The search looks for the biaxial strain in its plane that brings the effective hole mass of Sb2TeSe2 (single layer) to 0.48 mₑ within 0.01 mₑ, using LDA calculations in VASP. Each run must use one of the following settings: -1.6, -0.8, 0, +0.8 and +1.6 %.

The first run, at 0 %, gives 0.43 mₑ. The result lies below the target, and a single run gives no direction. The run at -1.6 % gives 0.22 mₑ. Wrong direction. Switching to the other side, the run at +1.6 % gives 0.48 mₑ. That is close enough to 0.48 mₑ, and no further runs are made.

Each run from this workflow appears below, in the sequence in which it was made.

```
strain (%),hole mass (mₑ)
0,0.43
-1.6,0.22
1.6,0.48
```